Finding the biaxial strain in the (001) plane that sets the maximum atomic spin moment of Ba2TaFeO6 (P4/mmm)

This search looks for the biaxial strain in the (001) plane at which the maximum atomic spin moment of Ba2TaFeO6 (P4/mmm) comes to 3.37 μB, within 0.02 μB. Each run uses PBE in VASP 6.6.1. Only the values -3, -2, -1 and 0 % can be sampled in the calculations.

The starting point is 0 %. It gives 3.58 μB.

Run one used the outermost setting, and the value came out too high. The remaining settings are all on one side. The search moved to -1 %. This run gave 3.48 μB.

From a straight line through the last two points, the target lies at about -2.1 %. The run at -2 % gives 3.37 μB.

This result lies close enough to the target of 3.37 μB. The search stops after three runs.